For GaPO4 (P3_121), we search for the biaxial strain in the (0001) plane that gives a band gap of 4.471 eV, with a tolerance of 0.008 eV. The calculations use PBE in VASP. You can pick from -2, -1, 0, +1 and +2 %, and no other settings are possible for the runs.

The first run, at 0 %, gives 4.406 eV. The value is below the target, but from a single run we cannot tell the direction. A second run at -2 % gives 4.470 eV. This is within the tolerance of the target, so the search stops here.